**Search among crystals of space group R-3m for a chosen band gap**

Among 8 crystals of space group R-3m, one is sought whose band gap lies within 0.10 eV of 2.85 eV. Candidates are calculated one after the other, using r2SCAN in GPAW.

Each candidate is listed below with its mean atomic mass, which is already known.

| candidate | mean atomic mass (u) |
|---|---|
| RbYS2 | 59.62 |
| NaYS2 | 44.00 |
| KYS2 | 48.03 |
| TiVSi2 | 38.74 |
| TaWSi2 | 105.24 |
| TiPd | 77.14 |
| FeRuBi2O6 | 67.09 |
| B6As | 19.97 |

Among crystals of space group R-3m, those with a higher mean atomic mass mostly have a smaller band gap. The search uses this as a guide.

1. TiPd is calculated first. It gives 0.00 eV.
2. Too low. B6As is chosen next for its lower mean atomic mass of 19.97 u. The result is 2.88 eV.

This crystal is the match. The search took two runs.